A series of PBEsol calculations in GPAW was undertaken to establish the strain along [0001] under uniaxial stress at which the mean nearest-neighbour distance of W2MoO9 (P-3m1) lies within 0.001 Å of 1.902 Å. Runs are possible at -1.5, 0, +1.5 and +3 % and at no other settings.

The initial run was made at 0 % and produced 1.896 Å.

It is established that stretching a crystal usually moves its atoms apart. Given that the value so far is too low, the next setting to examine is +3 %, and its result is 1.901 Å.

The tolerance is met, and the search is accordingly closed.